We determine the pressure at which the maximum zone-centre phonon frequency without LO shift of CrSi2 (P6_222) reaches 456.73 cm⁻¹, within 0.80 cm⁻¹, using optB88-vdW calculations in CP2K. Calculations are available only at 0, 1.5, 3 and 4.5 GPa.

At 0 GPa, the first calculation yields 451.54 cm⁻¹. Starting from an extreme setting, the first run fell short of the target. With one side of the range excluded, 3 GPa was chosen next and gave 462.66 cm⁻¹. Drawing a straight line through the last two results gives about 1.4 GPa for the target. At 1.5 GPa, the nearest setting available, the result is 457.23 cm⁻¹. The target of 456.73 cm⁻¹ is thus met within the tolerance, and the search stops here.